# Searching among crystals of three elements for a given density

The question is which of 9 crystals of three elements reaches a density of 6.27 g/cm³, within 0.30 g/cm³. We answer it by calculating one candidate after the other with PBEsol in VASP. The table below lists the mean atomic mass of each candidate, which is already known.

| candidate | mean atomic mass (u) |
|---|---|
| CuAg3Br4 (Pm-3m) | 88.3 |
| TiVO4 (Pmc2_1) | 27.1 |
| Ba2SiO4 (Pnma) | 52.4 |
| Ta2W3Mo (Cmm2) | 168.2 |
| La2MgS4 (spinel) | 61.5 |
| BaIF (half-Heusler) | 94.4 |
| LaCuS2 (R-3m) | 66.6 |
| Al5CuAu4 (P-6m2) | 98.6 |
| Ti8CN3 (P2/m) | 36.4 |

We let earlier results for crystals of three elements guide the choice. In those, a higher mean atomic mass mostly came with a higher density. We begin with Ta2W3Mo, for which the calculation gives 17.22 g/cm³. The value lies above the target. Moving to a lower mean atomic mass, we calculate La2MgS4, whose mean atomic mass is 61.5 u, and get 3.73 g/cm³. Joining the last two results by a straight line, we expect the target at a mean atomic mass near 81.6 u. The closest remaining candidate is CuAg3Br4 (88.3 u), which gives 6.71 g/cm³. This is too high, so we turn to a crystal with a lower mean atomic mass: LaCuS2, whose mean atomic mass is 66.6 u. It gives 3.86 g/cm³. With four runs completed, the search has found nothing, and it is worth seeing why it stops. The rule guiding the search, applied to the results so far, calls for a mean atomic mass between 66.6 u and 88.3 u when aiming at 6.27 g/cm³. No untried candidate falls between those values. The closest we came was 6.71 g/cm³, for CuAg3Br4.